Which of these 9 films with (111) faces that contain fluorine has an electron affinity of 3.16 eV, within 0.20 eV? We calculate the electron affinity one candidate at a time with r2SCAN in the unnamed code. Earlier calculations give the band gap of each candidate. The table below lists them.

| candidate | crystal structure | film | band gap (eV) |
|---|---|---|---|
| Ca3Br2F4(111) | – | 9 Å, Br at the surface | 4.827 |
| SrF2(111) | fluorite | 10.2 Å | 7.212 |
| Cd3H2F4(111) | – | 10 Å, H at the surface | 2.726 |
| Ge3F(111) | – | 10 Å, H-capped, F at the surface | 0.536 |
| CaF2(111) | – | 9 Å, F at the surface | 7.567 |
| Cd3Cl2F4(111) | – | 10 Å, Cl at the surface | 3.556 |
| CdF2(111) | fluorite | 15.8 Å | 3.912 |
| Ca3Cl2F4(111) | – | 9 Å, Cl at the surface | 6.183 |
| Cd3Br2F4(111) | – | 10 Å, Br at the surface | 2.685 |

The choice follows a trend seen for films with (111) faces that contain fluorine. Earlier results show that a larger band gap mostly comes with a smaller electron affinity.

For Cd3Cl2F4(111), the first candidate, the electron affinity is 5.01 eV. Above the target, so a larger band gap is next: Ca3Cl2F4(111) with 6.183 eV. Result: 2.78 eV. Too low. We move to a smaller band gap and take Ca3Br2F4(111), with 4.827 eV, which gives 3.01 eV. The search stops with this crystal, since it is the one we were looking for.